### Selecting one of the crystals with the Heusler structure by its density of states near the Fermi level

Among 8 crystals with the Heusler structure, we look for one with a density of states near the Fermi level of 0.30 states/eV per atom within 0.01 states/eV per atom. The density of states near the Fermi level is calculated for one candidate at a time with LDA in PySCF 2.15.1. All crystal structures had previously been relaxed using PBEsol. The mean atomic mass of each candidate is already known and is listed below.

| candidate | mean atomic mass (u) |
|---|---|
| MnGaCo2 | 60.6 |
| TiNi2Sn | 71.0 |
| MnCo2Ge | 61.4 |
| ScNi2Sn | 70.3 |
| TaNbMo2 | 116.4 |
| LuNi2Sn | 102.8 |
| MnCo2Si | 50.2 |
| NdSmZn2 | 106.3 |

Earlier results are available for crystals with the Heusler structure. They show that the density of states near the Fermi level mostly rises with the mean atomic mass, so a higher mean atomic mass points to a higher density of states near the Fermi level. This guides the selection.

The first candidate is ScNi2Sn, with a density of states near the Fermi level of 0.65 states/eV per atom. The result is above the target. A lower mean atomic mass is chosen next: MnGaCo2, with 60.6 u, which gives 0.60 states/eV per atom. The value lies above the target. The next choice is MnCo2Si, with a lower mean atomic mass of 50.2 u. It gives 0.30 states/eV per atom. The result agrees with the target of 0.30 states/eV per atom within the tolerance. This crystal is the one looked for.